In this exercise we look for the biaxial strain in the (0001) plane at which YNi4B (P6/mmm) has a volume per atom of 12.326 Å³, within 0.010 Å³. The calculations are done with r2SCAN in VASP 6.6.1. Runs are available only at -0.5, 0, +0.5 and +1 %, and no intermediate settings may be used.

We begin at 0 % and obtain 12.168 Å³. So far the value is too low. Since stretching a crystal usually gives it more volume, the next setting should lie on the side that corrects this, and we therefore try +0.5 %, which gives 12.249 Å³.

If the last two results are joined by a straight line, the target falls at about +0.98 %. We calculate at +1 %, the available setting nearest to it, and get 12.331 Å³. That is close enough to 12.326 Å³ to meet the tolerance, and the search is therefore finished.